The minimum direct gap of crystals that contain rubidium and the search for a target value

Among 10 crystals that contain rubidium, we search for one with a minimum direct gap of 1.11 eV within 0.09 eV, calculating each candidate separately with LDA in Quantum ESPRESSO. The calculations used crystal structures that had been relaxed beforehand with r2SCAN.

The mean atomic mass is already known for each candidate and is listed in the table below.

| candidate | structure | mean atomic mass (u) |
|---|---|---|
| RbMnBi | P4/nmm | 116.46 |
| Rb2SeCl6 | Fm-3m | 51.40 |
| Rb2SnCl6 | Fm-3m | 55.82 |
| Rb2Pd3Se4 | Fddd | 89.56 |
| Rb2TiCl6 | Fm-3m | 47.94 |
| RbGeI3 | R3m | 107.76 |
| RbBiF4 | R-3m | 61.74 |
| Rb2SnBr6 | Fm-3m | 85.45 |
| RbTiCuN2 | P-4m2 | 44.98 |
| CsRbPdIBr5 | Imm2 | 94.58 |

Among crystals that contain rubidium, a higher mean atomic mass has mostly come with a smaller minimum direct gap in earlier results. The search used this to decide which candidate to try.

The first calculation, for CsRbPdIBr5, gives 0.28 eV.

Too low, so a crystal with a lower mean atomic mass is tried: Rb2SnBr6, at 85.45 u, which gives 1.06 eV.

This is within the tolerance, and the search ended after two runs with this crystal.